### Dependence of the lattice parameter c of SiSnPb2Sb4 (I-4) on pressure

Target: a lattice parameter c of 6.2652 Å ± 0.0070 Å for SiSnPb2Sb4 (I-4). Setting varied: pressure. Method: TM in VASP 6.6.1. Runs are available only at 0, 1.5, 3 and 4.5 GPa.

Run 1 at 1.5 GPa: 6.3139 Å. Because pressure usually shortens the lattice parameters, a value that is too high calls for a move toward 4.5 GPa. That run gives 6.2211 Å.

The last two results, joined by a straight line, point to about 3.1 GPa. We run the nearest available setting, 3 GPa, and obtain 6.2668 Å. The search ends at 3 GPa, where the value of 6.2668 Å is within tolerance.